The pressure is varied for SrSnO3 (cubic perovskite). The aim is a mean nearest-neighbour distance of 2.176 Å, with a tolerance of 0.002 Å. Quantum ESPRESSO computes each run with PBEsol. We can run the calculation at 0, 2.5, 5 and 10 GPa, and at no other setting.

A run at 0 GPa comes first. It returns 2.198 Å. The value so far is too high. We know that pressure usually brings the atoms closer together. The next setting is therefore 5 GPa. It gives 2.177 Å. The result is close enough to 2.176 Å. No further run is needed.